At which strain along [001] under uniaxial stress does the Fermi velocity of PtMo (Pmma) reach 3.744 ×10⁵ m/s, within 0.005 ×10⁵ m/s? I answer this question with PBEsol calculations in the unnamed plane-wave code. I can only run the calculation at the following settings: -1, -0.5, 0, +0.5 and +1 %.

I start with a run at 0 % and obtain 3.722 ×10⁵ m/s. That is too low, and a single run does not tell me which way to go, so I make a second run at +1 %. It gives 3.764 ×10⁵ m/s. A linear estimate based on the last two runs gives about +0.52 %. Since +0.5 % is the nearest setting available, I run it and find 3.744 ×10⁵ m/s. That meets the tolerance, and the search is complete.